The question is at which pressure the volume per atom of GaB3As2N2 (Pmm2) reaches 13.226 Å³, within 0.090 Å³. Calculations with rev-vdW-DF2 in VASP 6.6.1 answer it. Calculations can be performed at 0, 2, 4 and 8 GPa and at no other setting.

The first setting is 0 GPa. It yields 13.904 Å³. Status: the value is too high. Known relation: pressure lowers the volume per atom. Next setting: 2 GPa. Result: 13.266 Å³. This lies within the tolerance. The search ends after two runs.